**TiS (NiAs type): finding the right strain along [1-100] under uniaxial stress for a target density of states near the Fermi level**

Looking for the strain along [1-100] under uniaxial stress that puts the density of states near the Fermi level of TiS (NiAs type) at 0.52 states/eV per atom to within 0.01 states/eV per atom, using WC calculations in FLEUR. Structures come from an earlier relaxation with r2SCAN. The available settings are limited to -3.6, -2.4, -1.2 and 0 %, and the answer must be sought among these.

At 0 % the first run comes out at 0.64 states/eV per atom. Since the first run already used an extreme setting and its value was too high, the search can only move one way. −1.2 % is next and gives 0.61 states/eV per atom. Still not there, though the direction is right. At −2.4 % we get 0.57 states/eV per atom. The linear estimate says about −3.9 %. We ran the nearest available setting, −3.6 %, and got 0.52 states/eV per atom. That matches 0.52 states/eV per atom within the tolerance. Search finished.

For the record, every run described so far is listed below in the order it was done.

| strain (%) | DOS within 0.2 eV of the Fermi level (states/eV per atom) |
|---|---|
| 0 | 0.64 |
| −1.2 | 0.61 |
| −2.4 | 0.57 |
| −3.6 | 0.52 |